Among 13 crystals of space group P4/mmm, we look for one whose transverse speed of sound is 2.04 km/s, to within 0.08 km/s. Each candidate is calculated in turn with PET-OMAD-S, using UPET. The following table lists the known mean atomic mass of every candidate.

| candidate | mean atomic mass (u) |
|---|---|
| ZrSiCN | 36.3 |
| HfTi | 113.2 |
| AlCuPt2 | 120.2 |
| MgZnCu6 | 58.9 |
| Nb2SiC | 56.5 |
| AgMo3 | 98.9 |
| CsPbBr2Cl | 107.1 |
| Cu2AgPd | 85.3 |
| Al3Cu | 36.1 |
| La2PSe | 96.9 |
| Ti2Al2RhRu3 | 69.5 |
| Sn2AsP | 85.8 |
| YAl2InAs4 | 69.7 |

Among crystals of space group P4/mmm, a higher mean atomic mass has mostly gone together with a lower transverse speed of sound in earlier results, and the search makes use of this.

The search starts with CsPbBr2Cl. Its transverse speed of sound is 1.30 km/s.

To bring the value up, we move to a lower mean atomic mass and take Sn2AsP, at 85.8 u. The calculation gives 2.38 km/s.

The two latest results, taken on a straight line, point to a mean atomic mass of roughly 92.5 u. We choose La2PSe, whose mean atomic mass of 96.9 u is the nearest remaining, and obtain 1.94 km/s.

At this point the search ends without a match. The results so far, together with the rule that guided the search, indicate that the crystal we want should have a mean atomic mass between 85.8 u and 96.9 u. None of the untried candidates falls in that range. The closest result came from La2PSe, at 1.94 km/s.